## SiS2 (Ibam): choice of share of S replaced by Te for a target volume per atom

For SiS2 (Ibam), the share of S replaced by Te is varied until the volume per atom comes within 0.500 Å³ of 32.802 Å³. All runs use rVV10 in the unnamed code. The choice of setting is limited to 0, 25, 50, 75 and 100 %.

The first run, at 25 %, gives 27.702 Å³. The value lies below the target. A second point is needed. At 75 %, the result is 32.851 Å³. The result meets the target within the tolerance. No further runs are needed.